### TiSi2C3 (I-4m2): locating the biaxial strain in the (001) plane that yields a chosen lattice thermal conductivity at 300 K

This entry records a search for the biaxial strain in the (001) plane at which TiSi2C3 (I-4m2) has a lattice thermal conductivity at 300 K of 113.17 W/(m K), to within 0.05 W/(m K). All runs use PET-OMAD-S in UPET 0.3.1. It should be recorded that runs were possible at -1, -0.5, 0, +0.5 and +1 % and at no other settings.

At 0 %, the result was 113.74 W/(m K). The value exceeds the target, and one run alone does not indicate the direction. A second run at −1 % gave 114.82 W/(m K).

According to a linear estimate based on the last two runs, the target lies at about +0.53 %. The nearest possible setting is +0.5 %, and it gave 113.28 W/(m K). The direction was correct but the step too small. Continuing to +1 % gave 113.04 W/(m K). No available setting gives a result within the tolerance. The two settings on either side of the target of 113.17 W/(m K) are +0.5 % and +1 %, and the closer of them is +0.5 %, which gave 113.28 W/(m K). Linear interpolation between their results indicates a setting of about +0.73 %.